At which biaxial strain in the (001) plane does FeF2 (rutile) reach a density of 4.257 g/cm³, within 0.008 g/cm³? This is answered with r2SCAN calculations in GPAW. Only the settings -1, 0, +1 and +2 % are available for calculation.

The first run, at 0 %, gives 4.274 g/cm³. The search has so far given a value that is too high. We used the fact that stretching a crystal usually lowers its density to choose the next setting. That setting is +1 %. The result is 4.236 g/cm³. Between 0 % and +1 % there is no further setting to try. The results for these two settings enclose the target of 4.257 g/cm³. Neither is close enough to it. The best available choice is 0 %, which gives 4.274 g/cm³. A linear estimate puts the target at about +0.4 %.